It is to be determined at which pressure a mean nearest-neighbour distance of 2.5948 Å ± 0.0030 Å is obtained for BaPbNCl (Pmm2). r2SCAN calculations are run in VASP for this. The runs are restricted to 0, 1.5, 3, 4.5 and 6 GPa.

First, 0 GPa is tried. This gives 2.6147 Å. It is known that pressure usually brings the atoms closer together. With the current value too high, the search was therefore moved to 1.5 GPa, which gave 2.5941 Å. Since the tolerance is satisfied, the search stops at this point, after two runs.